For FeP2 (Pnnm), which biaxial strain in the (001) plane gives a mean nearest-neighbour distance of 2.2719 Å within 0.0040 Å? Calculations with MACE-MPA-0 in MACE decide. Runs can be made only at 0, +1.5, +3 and +4.5 %.

First run, at 0 %: 2.2168 Å.

It is known that stretching a crystal usually moves its atoms apart. With the value too low, the search moves to +3 %, which gives 2.2743 Å.

The target is 2.2719 Å, and this result is within the tolerance. Total: two runs.